Which of 12 crystals that contain fluorine has a band gap on the k-point mesh of 2.0 eV, within 0.2 eV? To answer this, candidates are calculated one after another using PBE+U in VASP. Gaps under 0.1 eV are given as zero. The candidates and their formation energy, as obtained in earlier calculations, are tabulated below.

| candidate | formation energy (eV/atom) |
|---|---|
| Gd3B2O6F3 (C2/c) | -3.73 |
| LiMn5F12 (Cmmm) | -2.95 |
| Li5MnF8 (Cmmm) | -3.05 |
| VTl2O2F (C2/m) | -1.75 |
| NaMn2F6 (P321) | -2.90 |
| LiCr2Cu3F12 (Cmmm) | -2.45 |
| VTeO3F (P2_1/m) | -2.12 |
| V3O7F (Cmmm) | -2.19 |
| CsScFe2F10 (Pmma) | -3.16 |
| K3VO3F2 (Fmm2) | -2.63 |
| Rb2FeCoF6 (Fm-3m) | -2.56 |
| CaMnF4 (I4/mcm) | -3.58 |

Among crystals that contain fluorine, a higher formation energy has mostly gone with a smaller band gap on the k-point mesh in earlier results. This trend is used to choose which candidate to try.

Gd3B2O6F3 is taken first, and its band gap on the k-point mesh is 5.4 eV. With the value above the target, a candidate with a higher formation energy is needed, and K3VO3F2 (-2.63 eV/atom) gives 3.7 eV. This is too high, so a crystal with a higher formation energy comes next: VTeO3F, whose formation energy is -2.12 eV/atom. It gives 2.1 eV. This meets the target of 2.0 eV to within tolerance, and the search among the crystals ends.